Screening crystals of space group P3m1 for a target band gap

The question is which of 15 crystals of space group P3m1 has a band gap of 1.3 eV, within 0.2 eV. The band gap is calculated one candidate at a time with r2SCAN in VASP 6.6.1. The crystal structures were relaxed beforehand with PBEsol.

For every candidate, the mean atomic mass is known in advance. It is listed below.

| candidate | mean atomic mass (u) |
|---|---|
| B3SbAs2 | 50.7 |
| MgZnCd2S4 | 55.3 |
| MgBeO2 | 16.3 |
| Al3InN4 | 31.5 |
| ZrSi3O8 | 25.3 |
| TaSnPbC | 129.7 |
| HfSi5C6 | 32.6 |
| MgHgS2 | 72.3 |
| NiPd2IrSi2 | 86.7 |
| LiCrPBr | 42.5 |
| HfWN2 | 97.6 |
| Cd2Hg2SeS3 | 100.1 |
| MnSnSbN | 77.4 |
| GaAuSe2 | 106.2 |
| Cd2SnTeSe2 | 104.8 |

The choice of candidates follows a trend seen in earlier results for crystals of space group P3m1. In these, a higher mean atomic mass usually comes with a smaller band gap.

The search begins with Cd2SnTeSe2, which gives a band gap of 0.0 eV. This is too low. A crystal with a lower mean atomic mass is next: MnSnSbN, with 77.4 u. It gives 0.0 eV. The value is below the target. The next candidate needs a lower mean atomic mass. B3SbAs2 has 50.7 u and gives 0.8 eV. From a linear estimate through the last two points, the target lies at a mean atomic mass of about 34.0 u. HfSi5C6, at 32.6 u, comes closest and returns 1.3 eV. This is the crystal that was looked for. No further candidates need to be checked.